Target: a formation energy of −0.411 eV/atom, within 0.060 eV/atom. Candidates: 14 crystals that contain zinc. Each is calculated in turn with vdW-DF-C09, using SIESTA 5.4.2. Earlier calculations give the mean nearest-neighbour distance of each candidate:

```
candidate           mean nearest-neighbour distance (Å)
Zn3SbAs (Pm-3m)                                    2.59
ZnAg2SnS4 (I-42m)                                  2.41
ZnAg (CsCl type)                                   2.70
MgZn5O6 (P3m1)                                     1.97
ZnAg2GeTe2Se2 (P1)                                 2.55
Zn5SeS4 (R3m)                                      2.35
ZnGeO2 (P3m1)                                      2.03
ZnHgO2 (P3m1)                                      2.04
LiMg2Zn (Heusler)                                  2.84
MgZn2SeS2 (P3m1)                                   2.40
Zn2CdO3 (P3m1)                                     2.00
MgZn2Te3 (I-4m2)                                   2.70
CsKZnSe2 (P-4m2)                                   2.92
MgZnCd2Se4 (Cm)                                    2.54
```

For crystals that contain zinc, a larger mean nearest-neighbour distance has mostly gone with a higher formation energy in earlier results, and the choice follows this.

The search starts with ZnGeO2, which gives −1.179 eV/atom.

The result is below the target. A larger mean nearest-neighbour distance is needed, so ZnAg2SnS4 (2.41 Å) comes next and gives −0.457 eV/atom.

That is the crystal we were looking for, found after two runs.